The task is to find the pressure at which Ti2AlCu (Cmmm) has a density of 5.001 g/cm³, to within 0.010 g/cm³. The calculations use EAM in LAMMPS. The data set covers the settings 0, 2, 4 and 6 GPa and no others.

Run one is made at 0 GPa. It gives 4.828 g/cm³.
The value so far is too low. Since pressure raises the density, the next setting to try is 4 GPa, which gives 5.007 g/cm³.
This is close enough to 5.001 g/cm³ to stop, after two runs in total.
If one interpolates between the calculated points, 5.001 g/cm³ itself would be reached near 3.87 GPa.